We set out to find which of 14 films with (100) faces has a surface energy of 1.284 J/m², within 0.100 J/m², calculating the surface energy with PET-OMat-S+D3(BJ) in UPET 0.3.1 for one candidate at a time. Previous calculations provide the mean nearest-neighbour distance for all candidates, which are summarised in the table that follows.

```
candidate      crystal structure    film  mean nearest-neighbour distance (Å)
MgCd2Se3(100)              I-4m2  10.7 Å                               2.5856
TaAs(100)                 I4_1md   8.6 Å                               2.5702
Al2Ga3P5(100)              I-4m2   3.9 Å                               2.3064
AlGaO3(100)                 C2/m   5.9 Å                               1.8191
MgSiO3(100)                 C2/m  15.5 Å                               1.7787
GaAlP2(100)                P-4m2  13.4 Å                               2.3436
Ga3Sb2P(100)                Imm2   4.2 Å                               2.4303
Al5P4N(100)                 Imm2   3.7 Å                               2.1105
Sc3In2N5(100)               C2/m  18.6 Å                               2.1750
AlIn4As5(100)              I-4m2   4.3 Å                               2.5685
GaIn2P3(100)               I-4m2   4.0 Å                               2.4205
Si2CN4(100)                 Aea2   8.3 Å                               1.4802
Al2InP3(100)               I-4m2   4.0 Å                               2.3413
TiBrCl(100)               P4/nmm   9.2 Å                               2.5899
```

The selection was guided by the trend seen earlier for films with (100) faces, in which a larger mean nearest-neighbour distance mostly comes with a lower surface energy.

For Al5P4N(100), the first candidate, the surface energy turned out to be 0.897 J/m². That was lower than wanted, so the search continued with AlGaO3(100), which has a smaller mean nearest-neighbour distance at 1.8191 Å. Its result was 0.670 J/m². With AlGaO3(100), the result moved away from the target instead of toward it, a reminder that the mean nearest-neighbour distance does not decide everything. The search continued. With the value below the target, we moved to Si2CN4(100), whose mean nearest-neighbour distance of 1.4802 Å is smaller, and found 1.406 J/m². Since the value lay above the target, the next candidate was MgSiO3(100), which has a larger mean nearest-neighbour distance of 1.7787 Å, and its calculation returned 1.288 J/m². That matches the target of 1.284 J/m², and the search was complete.